Finding a crystal with a chosen electronic permittivity among crystals of space group R-3m

Which of these 12 crystals of space group R-3m has an electronic permittivity of 4.155, within 0.200? The electronic permittivity is calculated for one candidate at a time with PBEsol in VASP. For reference, the table below gives the band gap of the candidates, taken from earlier calculations.

```
candidate,band gap (eV)
Mg2PI,0.82
Ba2CuO2F,2.27
AgHF2,1.41
K2SrC2O6,3.93
ScAgO2,2.19
Sn2SO3,1.84
CsScSe2,1.15
CsLaSe2,2.05
SrPbF4,4.48
K2CaC2O6,4.40
Li4SeS,2.83
CsYSe2,1.65
```

Earlier results for crystals of space group R-3m show that those with a larger band gap mostly have a lower electronic permittivity. We use this to choose the next candidate.

1. We start with K2CaC2O6 and get 2.612.
2. The value falls short, so we pick Li4SeS, with a smaller band gap of 2.83 eV. Its result is 4.212.

That matches 4.155 within the tolerance, so this is our crystal.